Among 8 crystals that contain aluminium, I searched for one whose electron mean free path at 300 K is 11.7 nm to within 0.5 nm. Each candidate was calculated separately with PBEsol in the unnamed code. The Drude plasma energy of each candidate is known from earlier calculations and is listed below.

```
candidate  structure  Drude plasma energy (eV)
ScHfAl        P4/nmm                     2.800
AlCu3           Pmmm                     8.501
Al3Os2        I4/mmm                     4.418
Lu2AlSi2        Immm                     4.369
Al4Ag           I4/m                     9.467
AlCuAu2        I-4m2                     6.491
V2AlC           R-3m                     3.807
AlAg           P-3m1                     6.679
```

Earlier results for crystals that contain aluminium show that those with a higher Drude plasma energy mostly have a longer electron mean free path at 300 K. I use this to guide the choice.

I began with Al4Ag, whose electron mean free path at 300 K I calculated as 12.3 nm.

Since the value exceeds the target, I took AlCu3, whose Drude plasma energy is lower at 8.501 eV. The result was 20.0 nm.

Against the rule of thumb, AlCu3 moved away from the target. Since the Drude plasma energy does not decide everything, I carried on. Since the value exceeds the target, I took Al3Os2, whose Drude plasma energy is lower at 4.418 eV. The result was 11.1 nm.

To bring the value up, I picked AlCuAu2, with a higher Drude plasma energy (6.491 eV), and got 11.9 nm.

That matches the target of 11.7 nm within the tolerance, so this is the crystal I was after.